# A target Young's modulus among crystals of space group R3m that contain oxygen

The question now is which of 9 crystals of space group R3m that contain oxygen has a Young's modulus of 62.3 GPa, to within 3.0 GPa. I calculate the Young's modulus with CHGNet 0.3.0 in the chgnet package, one candidate at a time.

I start from the mean nearest-neighbour distance of the candidates, which is known from earlier calculations:

| candidate | mean nearest-neighbour distance (Å) |
|---|---|
| MgCd2CuO4 | 2.0419 |
| LuCrFeO4 | 2.0488 |
| TiZn3NiSiO8 | 1.8529 |
| MgCd2HgO4 | 2.1495 |
| Fe3AsO7 | 1.8309 |
| TiZnNi3SiO8 | 1.8467 |
| NiBiO3 | 2.0038 |
| MgZnCd2O4 | 2.0516 |
| Al2O3 | 1.8822 |

Earlier results tell me that, for crystals of space group R3m that contain oxygen, the Young's modulus mostly goes down when the mean nearest-neighbour distance goes up. This guides which candidate I try next. To begin, I calculate MgCd2CuO4 and obtain a Young's modulus of 53.0 GPa. Too low, then. I move to Al2O3, whose mean nearest-neighbour distance is smaller at 1.8822 Å, and get 237.0 GPa. Since the value lies above the target, I choose a crystal with a larger mean nearest-neighbour distance. This is NiBiO3 (2.0038 Å), which gives 106.0 GPa. I was aiming for 62.3 GPa. By the guiding rule and what I have computed, the mean nearest-neighbour distance of the crystal I am after should lie between 2.0038 Å and 2.0419 Å. None of the remaining candidates sits in that interval, so I end the search. The closest was MgCd2CuO4, at 53.0 GPa.